**Working out the pressure needed for a given maximum zone-centre phonon frequency without LO shift in Li2O (antifluorite)**

We used VASP with PBEsol to work out which pressure gave Li2O (antifluorite) a maximum zone-centre phonon frequency without LO shift of 549.85 cm⁻¹, allowing 2.00 cm⁻¹ either way. Only the settings 0, 2, 4 and 8 GPa are admissible for the calculations.

We opened with a run at 0 GPa. It returned 538.50 cm⁻¹. That first run, at the outermost setting, gave a value that was too low. Nothing lay past it, so we went the other way to 4 GPa, and the result was 562.88 cm⁻¹.

Going by a straight line through the two latest results, the target sat at roughly 1.9 GPa. The closest setting on offer was 2 GPa, which came out at 550.78 cm⁻¹. This was close enough to 549.85 cm⁻¹, so no further runs were needed.